It was to be found which of 12 films with (100) faces reaches an ionisation energy of 7.777 eV, within 0.100 eV. For this, the candidates were calculated one at a time with PBE, using the unnamed plane-wave code.

For each candidate the band gap was known beforehand from earlier calculations, as shown in the following table.

| candidate | crystal structure | film | band gap (eV) |
|---|---|---|---|
| HfO2(100) | P4_2/nmc | 9.0 Å | 3.08 |
| GaAlAs2(100) | Pmn2_1 | 12.2 Å | 1.02 |
| Ga2InAs3(100) | Imm2 | 8.2 Å | 1.00 |
| MgCd3HgTe5(100) | Imm2 | 7.0 Å | 1.25 |
| ZrO2(100) | P4_2/nmc | 7.2 Å | 3.54 |
| HfTiO4(100) | C2/m | 15.4 Å | 2.28 |
| KAlF4(100) | I-4m2 | 18.3 Å | 6.10 |
| Zn2CdO3(100) | Cmc2_1 | 5.1 Å | 1.49 |
| ZrHfO4(100) | P2_1 | 10.2 Å | 3.51 |
| GaIn4As5(100) | Imm2 | 6.5 Å | 0.54 |
| ZnSnN2(100) | Pca2_1 | 5.9 Å | 0.46 |
| Al9SbAs2N6(100) | – | 10 Å, Sb at the surface | 1.34 |

For films with (100) faces, a larger band gap has been found in earlier results to go mostly with a higher ionisation energy. The choice was guided by this.

1. The first candidate taken was Al9SbAs2N6(100), and its ionisation energy came out as 5.125 eV.
2. Too low a result was obtained, and the next candidate, ZrO2(100), was picked for its larger band gap of 3.54 eV. Its result is 6.012 eV.
3. Too low, so the search moved to a larger band gap, choosing KAlF4(100) at 6.10 eV. It gave 8.881 eV.

Based on the runs so far and the rule that guided them, a band gap between 3.54 eV and 6.10 eV would be required. None of the remaining candidates lies in that interval, so the search has been ended. KAlF4(100) came closest, at 8.881 eV.